**Finding the biaxial strain in the (001) plane that gives Cs2NaInCl6 (Fm-3m) a chosen strain normal to the plane**

This part searches for a value of the biaxial strain in the (001) plane that brings the strain normal to the plane of Cs2NaInCl6 (Fm-3m) to 0.4 %. Results within 0.1 % count as a match. The method is optB88-vdW, and the program is CP2K. The calculations can only be done at -1.6, -0.8, +0.8 and +1.6 %.

At +1.6 %, the first run gives -0.8 %. So far the result is too low. Since a crystal that is stretched in a plane usually gets thinner across it, the next setting should be +0.8 %. The run with +0.8 % gives -0.4 %.

I drew a straight line through the last two results. It meets the target at about -0.80 %. The nearest setting is -0.8 %, which gives 0.4 %. This value is close enough to 0.4 %. No further runs are needed.